The task is to find which of 13 crystals that contain antimony has a maximum zone-centre phonon frequency without LO shift of 417.7 cm⁻¹, within 20.0 cm⁻¹. The maximum zone-centre phonon frequency without LO shift is calculated for one candidate at a time, with LDA in CP2K.

We begin from the bulk moduli obtained in earlier calculations, shown for each candidate in the table that follows.

<table>
<tr><th>candidate</th><th>structure</th><th>bulk modulus (GPa)</th></tr>
<tr><td>Al2InSbP2</td><td>I-4m2</td><td>70.2</td></tr>
<tr><td>GaAlSb2</td><td>R3m</td><td>56.3</td></tr>
<tr><td>GaBSbP</td><td>P3m1</td><td>95.9</td></tr>
<tr><td>GaIn2Sb2P</td><td>I-4m2</td><td>56.1</td></tr>
<tr><td>SbTe</td><td>rock salt</td><td>58.9</td></tr>
<tr><td>Ga4Sb2AsP</td><td>I-4</td><td>67.3</td></tr>
<tr><td>GaInSbN</td><td>P4/mmm</td><td>92.5</td></tr>
<tr><td>AlSbPN</td><td>R3m</td><td>86.0</td></tr>
<tr><td>Al4SbAsP2</td><td>Pmm2</td><td>75.2</td></tr>
<tr><td>Ga3InSb3As</td><td>Cm</td><td>56.0</td></tr>
<tr><td>Sb4Te4SeS</td><td>P2/m</td><td>40.9</td></tr>
<tr><td>CsHgSb</td><td>P6_3/mmc</td><td>27.4</td></tr>
<tr><td>InSbTe2Se</td><td>R3m</td><td>44.5</td></tr>
</table>

Earlier results for crystals that contain antimony show that those with a higher bulk modulus mostly have a higher maximum zone-centre phonon frequency without LO shift, and we use this to guide the choice of the next candidate. The search starts with Sb4Te4SeS, for which the result is 184.0 cm⁻¹. Since the result is below the target, we turn to a crystal with a higher bulk modulus, namely Al2InSbP2 (70.2 GPa). It gives 404.1 cm⁻¹. This crystal satisfies the target of 417.7 cm⁻¹, which ends the search.